At which share of Te replaced by Se does the lattice parameter a of Te (Pm-3m) reach 2.8200 Å, within 0.0200 Å? Calculations with PBEsol in GPAW answer this. Only the settings 0, 37.5, 50, 75 and 100 % are available for calculation.

The first run, at 100 %, gives 2.7832 Å. No setting lies past the first one, and that first run gives a value that is too low. The search therefore turns to the remaining side and tries 75 %, which produces 2.8689 Å. No setting meets the target. The neighbours 75 % and 100 % bracket 2.8200 Å, but both miss it by more than the tolerance allows. Of the two, 100 % comes closest with 2.7832 Å, and a straight line between them crosses the target near 89 %.